For AlAs (zinc blende), the biaxial strain in the (001) plane is sought at which the mean nearest-neighbour distance equals 2.471 Å to within 0.001 Å. The runs are done with r2SCAN in VASP. The available settings are limited to -1.5, -0.75, 0, +0.75 and +1.5 %.

Starting at −1.5 % gives a value of 2.445 Å.
So far the value was too low. The next setting, 0 %, lies on the side indicated by the fact that stretching a crystal usually moves its atoms apart. Its result was 2.458 Å.
A linear estimate points to roughly +1.50 %, so the next run is at the nearest setting, +1.5 %. It gives 2.471 Å.
The target is reached at +1.5 %, with 2.471 Å. In total, three runs were needed.